# Search among crystals of four elements for a target maximum zone-centre phonon frequency without LO shift

A maximum zone-centre phonon frequency without LO shift of 206.0 cm⁻¹, within 30.0 cm⁻¹, is the target of this search among 12 crystals of four elements. For each candidate, the maximum zone-centre phonon frequency without LO shift is obtained from a separate MACE-MPA-0 calculation in MACE 0.3.16. The following table lists the mean nearest-neighbour distance of every candidate, as known from earlier calculations.

| candidate | structure | mean nearest-neighbour distance (Å) |
|---|---|---|
| Co2PdRuSi8 | P4/mmm | 2.3436 |
| La2AlRuO6 | C2/m | 2.0301 |
| Al4B4As3N5 | P3m1 | 1.8091 |
| AlIn4As2P3 | Cm | 2.5234 |
| LiTaTeO6 | Imma | 2.0161 |
| HfTaNb2C3 | R3m | 2.2199 |
| Hf2TiVO8 | C222 | 1.9905 |
| LaZn2SbO6 | R-3 | 2.0591 |
| Al3B3AsP5 | Pmm2 | 2.1198 |
| TaPtIrW | Pmm2 | 2.7744 |
| LaY3B4O12 | R32 | 1.5726 |
| ScTaZnRe | F-43m | 2.7702 |

In earlier results for crystals of four elements, the maximum zone-centre phonon frequency without LO shift is mostly lower when the mean nearest-neighbour distance is larger. The selection of candidates is based on this.

As the first candidate, Hf2TiVO8 is calculated, and its maximum zone-centre phonon frequency without LO shift comes out as 777.9 cm⁻¹.

The last result exceeds the target. A candidate with a larger mean nearest-neighbour distance is therefore calculated: ScTaZnRe (2.7702 Å), which yields 219.3 cm⁻¹.

With this result inside the tolerance, the crystal is identified as the one sought, after two runs.